Among 11 crystals of space group R3 that contain oxygen, one is to be found whose minimum direct gap equals 5.31 eV within a tolerance of 0.10 eV. The candidates are calculated one after another, with r2SCAN in VASP 6.6.1. Before the values were computed, the structures were relaxed with PBE.

The mean atomic mass of each candidate is already known and is listed below.

| candidate | mean atomic mass (u) |
|---|---|
| ZnCdSn2O6 | 51.12 |
| Y2ScAlO6 | 34.57 |
| MgTeO | 55.97 |
| Y3AlO6 | 38.97 |
| ScAlGaInO6 | 35.25 |
| Zn2GeSnO6 | 41.81 |
| BaSc2SnO6 | 44.19 |
| Li2TaAsO6 | 36.57 |
| LuAlGa2O6 | 43.74 |
| Sc2AlGaO6 | 28.26 |
| Mg2HfGeO6 | 39.57 |

Among crystals of space group R3 that contain oxygen, a higher mean atomic mass has mostly been found to go with a smaller minimum direct gap. The choice of candidates is guided accordingly.

1. MgTeO is calculated first. The result is 0.67 eV.
2. Since the result falls short of the target, the next candidate should have a lower mean atomic mass. Y2ScAlO6 is chosen (34.57 u), and 5.21 eV is obtained.

This crystal meets the target within the tolerance, and no further candidates are examined after two runs.